The aim was a band gap of 1.20 eV for La2O3 (P6/mmm), within 0.01 eV, by varying the biaxial strain in the (0001) plane. Calculations used LDA in Quantum ESPRESSO 7.5. The crystal structures had been relaxed beforehand with PBEsol. Only -2, -1, 0, +1 and +2 % are available as settings for the runs.

A first calculation at +2 % yields 1.43 eV. The first run, at one end of the range of settings, gave a value above the target. All remaining settings lay on one side of it. We therefore ran +1 % next, which gave 1.38 eV. From a straight line through the last two results, the target lies at about -2.6 %. At -2 %, the closest setting, the value is 1.19 eV. This meets the target within the tolerance. The search required three runs.